### Tuning the volume per atom of Ba3TiMoO8 (R3m) by share of Ba replaced by Sr

For Ba3TiMoO8 (R3m), the share of Ba replaced by Sr giving a volume per atom of 14.99 Å³, within 0.09 Å³, is located through PET-MAD-S 1.6 calculations in UPET. Permitted settings for the runs are 0, 33.3, 66.7 and 100 %. Intermediate values are not available.

The search begins at 0 %, with a result of 16.85 Å³. The first run already used a setting at the end of the range, and its value came out too high. That leaves only the settings on one side of it, so the next run uses 66.7 %. It gives 15.74 Å³. Not far enough yet. A run further on, at 100 %, gives 15.05 Å³. The target is met within the tolerance, which ends the search.